**Finding a chosen Debye temperature among crystals that contain iron**

Using LAMMPS with EAM, candidates among 12 crystals that contain iron are calculated one by one until one has a Debye temperature of 399 K, within 6 K. Earlier calculations give the volume per atom of each candidate:

| candidate | volume per atom (Å³) |
|---|---|
| Fe2PdPt (P3m1) | 13.12 |
| FeCo2Ni4Pd (P-4m2) | 11.61 |
| Fe6CoPt (P4/mmm) | 11.50 |
| Fe3Co2Pt7 (P-4m2) | 13.23 |
| AlFe2Co3 (P-3m1) | 11.86 |
| Fe3Co2Ni (P-3m1) | 11.42 |
| FeCo4 (I4/mmm) | 11.24 |
| Fe8Co4Ni3Pd (Pmm2) | 11.66 |
| FeNi2 (CdI2 type) | 11.11 |
| Fe2CoCu (P2/m) | 11.58 |
| FePd5 (Cm) | 14.33 |
| Fe2Ni3Pt3 (Pmm2) | 12.20 |

Choice of candidate uses a trend from earlier results: among crystals that contain iron, those with a larger volume per atom mostly have a lower Debye temperature. Beginning with Fe3Co2Pt7 gives 282 K. To bring the value up, FeCo4 is chosen (volume per atom 11.24 Å³, smaller). Result: 370 K. The result lies below the target. The next candidate therefore has a smaller volume per atom: FeNi2, at 11.11 Å³, which gives 405 K. That matches. Search done after three runs.